### Setting the maximum zone-centre phonon frequency without LO shift of CdSe (zinc blende) by means of biaxial strain in the (110) plane

The task is to find the biaxial strain in the (110) plane at which the maximum zone-centre phonon frequency without LO shift of CdSe (zinc blende) reaches 162.6 cm⁻¹, within 0.5 cm⁻¹. Calculations with PET-OMat-S in UPET answer this. Calculations are available only at -3, -2, -1 and 0 %.

The starting point is 0 %. There the value is 155.2 cm⁻¹. A value that is too low came from the first run. That run used a setting at the end of the range. The remaining candidates all lie on one side. -2 % comes next. The result is 162.8 cm⁻¹. The result matches the target of 162.6 cm⁻¹ within the tolerance. No further run is needed. The runs interpolate to about -1.95 % for a value of exactly 162.6 cm⁻¹.